## Finding the biaxial strain in the (010) plane that gives In7As2P3N2 (Cm) a set mean nearest-neighbour distance

The task was to find the biaxial strain in the (010) plane that brought the mean nearest-neighbour distance of In7As2P3N2 (Cm) to 2.3812 Å, within 0.0008 Å. Calculations were done with PBEsol in GPAW 26.7.0. Only the settings -1.5, -1, -0.5 and 0 % were accessible to the calculations.

A first run at 0 % gave 2.3861 Å. The value was too high. Since stretching a crystal usually moves its atoms apart, the next run used -1 %, which gave 2.3757 Å.

Following a straight line through the previous two runs to about -0.47 %, we ran at the nearest setting, -0.5 %, and obtained 2.3808 Å. This was within the tolerance, and the search ended after three runs.